Selecting by formation energy from a set of crystals that contain titanium

Calculations with PBEsol in GPAW 26.7.0, one candidate at a time, are used to find which of 15 crystals that contain titanium has a formation energy of −0.56 eV/atom, within 0.10 eV/atom. Before the search, we gather the mean nearest-neighbour distance of each candidate from earlier calculations into a table.

| candidate | structure | mean nearest-neighbour distance (Å) |
|---|---|---|
| TiVSiGe | Pmm2 | 2.581 |
| ZrTiS4 | C2/m | 2.396 |
| HfTiTa4Nb4C10 | P2/m | 2.210 |
| TiSn3Se2S6 | Cm | 2.504 |
| Ti2TaNbB8 | Pmmm | 1.974 |
| TiAl | WC type | 2.836 |
| Ti3NiSi4 | Pm | 2.433 |
| TiAlO3 | R3c | 1.904 |
| Mg2TiO4 | P-3m1 | 1.889 |
| HfTiMo2 | P2/m | 2.689 |
| TiO | rock salt | 2.116 |
| MgTiO3 | Cm | 1.940 |
| TiVNiGe | Pmn2_1 | 2.502 |
| Zr2HfTiO8 | Amm2 | 2.004 |
| TiTaW2Mo4 | P4/mmm | 2.724 |

Earlier calculations on crystals that contain titanium show that the formation energy mostly increases with the mean nearest-neighbour distance. This rule, which we apply only to crystals that contain titanium, guides the choice.

For the first candidate, TiTaW2Mo4, we obtain a formation energy of −0.14 eV/atom. Too high. We therefore choose TiVSiGe, whose mean nearest-neighbour distance is smaller (2.581 Å), and find −0.42 eV/atom. Drawing a straight line through the last two points, we expect the target near a mean nearest-neighbour distance of 2.509 Å. The closest remaining candidate is TiSn3Se2S6, at 2.504 Å, which yields −0.59 eV/atom. This crystal meets the requirement, and we stop here after three runs.